Tuning the density of Re (hcp) by biaxial strain in the (0001) plane

To find out which biaxial strain in the (0001) plane brought the density of Re (hcp) to 21.750 g/cm³ (within 0.070 g/cm³), I did a series of calculations in UPET with PET-MAD-S 1.6. The set of settings open to calculation was -2.4, -1.2, 0, +1.2 and +2.4 %, and nothing else.

I started at 0 %, which gave 20.997 g/cm³.

Since stretching a crystal usually lowers its density and the current value was too low, the next run went to -2.4 %. That run gave 21.768 g/cm³. This was within tolerance. The run at -2.4 % gave 21.768 g/cm³, close enough to 21.750 g/cm³, and the search took two runs.